Finding the share of Te replaced by Sb that gives CoNiTe2 (P-3m1) a target distance to the site's neighbours

The question is at which share of Te replaced by Sb the distance to the site's neighbours of CoNiTe2 (P-3m1) reaches 2.6343 Å, within 0.0007 Å. I approached it with SevenNet-0 calculations in SevenNet 0.13.0. No settings other than 0, 5.56, 8.33 and 16.67 % can be used for the runs.

At 0 %, the calculation gives 2.6490 Å. An extreme setting was used first, and the value it produced is too high. The remaining options are all on one side, so the next run is at 8.33 %, with the result 2.6388 Å. The last step went the right way but not far enough, so the next run was at 16.67 %, further on. It gave 2.6347 Å. This lies within the tolerance, so the search ends here.